Problem: which of 8 films that contain vanadium has a surface energy of 1.27 J/m², to within 0.03 J/m²? We calculate the surface energy with CHGNet 0.3.0 in the chgnet package, one candidate at a time. Earlier calculations give the mean nearest-neighbour distance of each candidate, as listed in the table below.

```
candidate      crystal structure   film  mean nearest-neighbour distance (Å)
VPd3(100)                 I4/mmm  7.6 Å                                 2.60
VF2(001)                  rutile  8.2 Å                                 2.07
BiVO4(100)                P4/nbm  5.6 Å                                 1.84
TiVO4(100)                 I-4m2  5.6 Å                                 1.86
V2BC(110)                 P4/mmm  8.4 Å                                 2.03
Hf2VRh(110)               P4/mmm  6.8 Å                                 2.77
V2ZnAl(110)               P4/mmm  5.5 Å                                 2.55
Li2VAlO4(100)               Pmmn  8.1 Å                                 1.88
```

For films that contain vanadium, earlier results suggest a simple rule: a larger mean nearest-neighbour distance usually means a higher surface energy. We let this rule steer the search.

Our first candidate, VPd3(100), gives 1.02 J/m². The result is below target, so Hf2VRh(110), with a larger mean nearest-neighbour distance of 2.77 Å, is next. It gives 1.25 J/m². We have found the crystal we were looking for, after two runs.